## Finding the strain along [010] under uniaxial stress at which Ga3AlN4 (Pm) has the desired mean nearest-neighbour distance

At what strain along [010] under uniaxial stress does the mean nearest-neighbour distance of Ga3AlN4 (Pm) reach 1.9044 Å, within 0.0004 Å? This is determined by calculations with PET-OMAD-S+D3(BJ) in UPET 0.3.1. The available settings are limited to -1.2, 0, +1.2 and +2.4 %, and no runs can be made at other values.

Starting at 0 %, the result is 1.9083 Å. The value obtained is too high. Physically, stretching a crystal usually moves its atoms apart. The search accordingly proceeds to -1.2 %, with a result of 1.9047 Å. This agrees with the target of 1.9044 Å within the tolerance. The search stops.